To find which of 12 films that contain indium has a band gap of 0.968 eV within 0.070 eV, I calculated the candidates one by one using VASP at the LDA level.

I list below the mean nearest-neighbour distance of the candidates, as known from earlier calculations.

```json
[
  {"candidate": "In2Au(111)", "crystal structure": "–", "film": "11 Å, In at the surface", "mean nearest-neighbour distance (Å)": 2.80},
  {"candidate": "AlInAsP(11-20)", "crystal structure": "R3m", "film": "8.1 Å", "mean nearest-neighbour distance (Å)": 2.40},
  {"candidate": "ScInO3(11-20)", "crystal structure": "R3c", "film": "8.0 Å", "mean nearest-neighbour distance (Å)": 2.03},
  {"candidate": "AlIn2Sb2As(010)", "crystal structure": "Imm2", "film": "13.2 Å", "mean nearest-neighbour distance (Å)": 2.60},
  {"candidate": "Al2In3AsP4(11-20)", "crystal structure": "R3m", "film": "4.0 Å", "mean nearest-neighbour distance (Å)": 2.38},
  {"candidate": "InNi(10-10)", "crystal structure": "P6/mmm", "film": "10.4 Å", "mean nearest-neighbour distance (Å)": 2.51},
  {"candidate": "Al2InSb2As(100)", "crystal structure": "I-4m2", "film": "4.3 Å", "mean nearest-neighbour distance (Å)": 2.54},
  {"candidate": "ScInCu2O4(11-20)", "crystal structure": "P-3m1", "film": "6.4 Å", "mean nearest-neighbour distance (Å)": 1.85},
  {"candidate": "LiInO(110)", "crystal structure": "P4/mmm", "film": "4.1 Å", "mean nearest-neighbour distance (Å)": 2.10},
  {"candidate": "InPd3(111)", "crystal structure": "Cu3Au type", "film": "9.1 Å", "mean nearest-neighbour distance (Å)": 2.74},
  {"candidate": "InAs(110)", "crystal structure": "zinc blende", "film": "10.7 Å", "mean nearest-neighbour distance (Å)": 2.60},
  {"candidate": "Al5In2(100)", "crystal structure": "C2/m", "film": "4.5 Å", "mean nearest-neighbour distance (Å)": 2.80}
]
```

For films that contain indium, earlier results indicate that the band gap is mostly smaller where the mean nearest-neighbour distance is larger. I chose the candidates accordingly. A first calculation for InPd3(111) gave 0.000 eV. The value was too low. Al2In3AsP4(11-20) has a smaller mean nearest-neighbour distance (2.38 Å) and gave 1.803 eV. From the last two results, a linear estimate pointed to a mean nearest-neighbour distance of about 2.55 Å. Among the remaining candidates, Al2InSb2As(100) was closest, with 2.54 Å, and its result was 0.921 eV. That places the crystal within the tolerance, and the search among the candidates ended there.